### Effective hole mass among crystals that contain aluminium

For 13 crystals that contain aluminium, the effective hole mass is calculated successively with PBEsol in FLEUR until one is found with a value of 0.25 mₑ, within 0.06 mₑ. The minimum direct gaps of the candidates are known from previous calculations and are given below.

```
candidate          minimum direct gap (eV)
ScAl2GaN4 (P2/m)                     1.780
Al3SbAsP (P3m1)                      0.637
YAlN2 (P4/mmm)                       0.504
Al5GaN6 (R3)                         3.683
ScAl2InO6 (P-3m1)                    3.102
LuYAl2O6 (P-3m1)                     3.881
YScAl2N4 (P2/m)                      0.601
Al3InP4 (P-43m)                      1.639
Sc8AlInN10 (P4/m)                    0.570
Sc3AlN4 (P-43m)                      2.450
ScAlGa2N4 (P-4m2)                    2.507
AlInS3 (R3c)                         1.725
AlInAs2 (P-4m2)                      0.630
```

Among crystals that contain aluminium, previous calculations indicate that a larger minimum direct gap generally accompanies a larger effective hole mass. The search is directed accordingly.

Starting with ScAl2InO6, the calculated effective hole mass amounts to 1.60 mₑ. The value lies above the target. The next candidate is therefore YAlN2, with a smaller minimum direct gap of 0.504 eV, and its calculation yields 0.22 mₑ. Accordingly, this is the crystal sought, and no further candidates need to be examined.